A wanted band gap among crystals of space group I4/mcm: search notes

Target: a band gap of 3.2 eV (tolerance 0.1 eV) among 11 crystals of space group I4/mcm. I run LDA in Quantum ESPRESSO on one candidate after another. I did not relax the structures with the method used for these numbers. They were relaxed with PBEsol first.

The candidates with their known mean atomic mass:

```
candidate	mean atomic mass (u)
InTlS2	95.8
NaGaTe2	87.0
Ta2Si	130.0
SrZrO3	45.4
SrTiO3	36.7
Mo5Ge3	87.2
SrHfO3	62.8
BaZrO3	55.3
W5Ge3	142.1
CsAgF3	59.6
BaSnO3	60.8
```

My choice follows earlier results for crystals of space group I4/mcm, in which a higher mean atomic mass mostly came with a smaller band gap.

The first crystal I calculate is InTlS2, with a band gap of 0.6 eV.

Below target, so I go to SrZrO3, with a lower mean atomic mass of 45.4 u, and get 3.7 eV.

A straight line through the last two results puts the target at a mean atomic mass of about 53.5 u. Of the candidates left, BaZrO3 is nearest (55.3 u), and it gives 3.2 eV.

It matches 3.2 eV within the tolerance, so this is the crystal I wanted.